We want a crystal among 13 crystals that contain gallium whose band gap is 1.4 eV to within 0.1 eV. Each candidate is calculated separately with HSE06@PBE in GPAW 26.7.0. The calculations start from structures that had already been relaxed with PBE. The mean atomic mass of each candidate is already known:

| candidate | structure | mean atomic mass (u) |
|---|---|---|
| Al3Ga2InSb6 | C2 | 89 |
| Al2Ga3SbAs3P | Cm | 64 |
| YAlGa2N4 | P-42m | 39 |
| Ga4InP5 | Imm2 | 55 |
| Al2Ga2InSb2As3 | Cm | 78 |
| Al2GaIn2N5 | Cm | 42 |
| Al6Ga2P7N | Cm | 33 |
| LuAl6GaO12 | R3 | 30 |
| Al2GaSbAs2 | Cm | 66 |
| AlGa7As8 | Cm | 70 |
| Ga3P2N | Cc | 48 |
| Al3GaIn2Sb6 | C2 | 93 |
| GaInS3 | R-3 | 56 |

Earlier results for crystals that contain gallium show that those with a higher mean atomic mass mostly have a smaller band gap. This guides the choice.

The first candidate is YAlGa2N4, with a band gap of 2.5 eV. This is too high, so the next candidate has a higher mean atomic mass: Ga4InP5, at 55 u. It gives 2.0 eV. Since the value exceeds the target, we pick Al2GaSbAs2, with a higher mean atomic mass of 66 u. Its result is 1.4 eV. This crystal is the one that was looked for, so the search ends after three runs.